Screening crystals of space group I4/mmm for a wanted transverse speed of sound

Which of 11 crystals of space group I4/mmm has a transverse speed of sound of 5.7 km/s, within 0.2 km/s? The transverse speed of sound is calculated with SevenNet-l3i5 in SevenNet, one candidate at a time. The table gives the known mean atomic mass for every candidate.

<table>
<tr><th>candidate</th><th>mean atomic mass (u)</th></tr>
<tr><td>YSc2InN4</td><td>43.71</td></tr>
<tr><td>Sc2AlN3</td><td>26.49</td></tr>
<tr><td>Ag8Sn</td><td>109.07</td></tr>
<tr><td>Na2CuO2</td><td>28.30</td></tr>
<tr><td>YSc2N3</td><td>36.81</td></tr>
<tr><td>YSc2GaN4</td><td>38.07</td></tr>
<tr><td>YSc2AlN4</td><td>32.73</td></tr>
<tr><td>Fe2Ni</td><td>56.79</td></tr>
<tr><td>Sr2SiO4</td><td>38.19</td></tr>
<tr><td>Sn</td><td>118.71</td></tr>
<tr><td>Ta3NbIr4</td><td>175.58</td></tr>
</table>

Among crystals of space group I4/mmm, a higher mean atomic mass has mostly gone with a lower transverse speed of sound in earlier results, and the choice follows this. The first run, for Sn, gives 0.6 km/s. Too low. Next is Na2CuO2, whose mean atomic mass is lower (28.30 u). Result: 2.6 km/s. Below the target, so a lower mean atomic mass is needed: Sc2AlN3, at 26.49 u, gives 5.8 km/s. So this crystal is the one sought.